Matching a wanted minimum direct gap within films that contain tin

Among 16 films that contain tin, I looked for one with a minimum direct gap of 0.509 eV, within 0.080 eV. I calculated the minimum direct gap with PBEsol in GPAW, one candidate at a time. Each candidate's mean nearest-neighbour distance is known from earlier calculations and is given in the following table.

| candidate | crystal structure | film | mean nearest-neighbour distance (Å) |
|---|---|---|---|
| SnPbSe2(11-20) | R-3m | 8.5 Å | 2.7818 |
| SnSe2(110) | I-42d | 10.2 Å | 2.4901 |
| Sn2SeS3(110) | Imm2 | 5.2 Å | 2.4962 |
| Ge2SnS3(11-20) | P3m1 | 3.8 Å | 2.4750 |
| SnSiO4(100) | I-4 | 13.1 Å | 1.6975 |
| Sn2SeS(100) | Pmn2_1 | 6.2 Å | 2.5554 |
| PbSnS2(110) | P4/mmm | 5.9 Å | 2.5923 |
| GeSnO4(010) | P2_1/c | 4.9 Å | 1.8565 |
| CdSnP2(11-20) | P3m1 | 4.2 Å | 2.4392 |
| Cs2SnI6(111) | Fm-3m | 13.3 Å | 3.1134 |
| SnSeS(110) | I4_1md | 7.9 Å | 2.5598 |
| Sn2Pb3S5(010) | C2/m | 11.7 Å | 2.6433 |
| Sn3Te2Se(11-20) | P-3m1 | 8.7 Å | 2.8623 |
| Mg5Zn3Sn2O10(11-20) | – | 8 Å, Sn at the surface | 1.9522 |
| SnF2(001) | P2_12_12_1 | 16.5 Å | 2.0782 |
| ZnSnSb2(110) | I-42d | 4.5 Å | 2.6498 |

Earlier results show that, among films that contain tin, a larger mean nearest-neighbour distance mostly goes with a smaller minimum direct gap. This guided which candidate I tried next. First I calculated Sn2SeS(100) and got 0.795 eV. To bring the value down, I turned to a crystal with a larger mean nearest-neighbour distance. That was ZnSnSb2(110), at 2.6498 Å, which gave 0.826 eV. ZnSnSb2(110) did not follow the rule of thumb: its result moved away from the target. So the mean nearest-neighbour distance is only part of the picture, and the search continued. To bring the value down, I turned to a crystal with a larger mean nearest-neighbour distance. That was SnPbSe2(11-20), at 2.7818 Å, which gave 0.794 eV. Since the result was too high, the next candidate needed a larger mean nearest-neighbour distance. I chose Sn3Te2Se(11-20), with 2.8623 Å, and got 0.559 eV. With this result within the tolerance, the search is over after four runs, and this is the crystal I was after.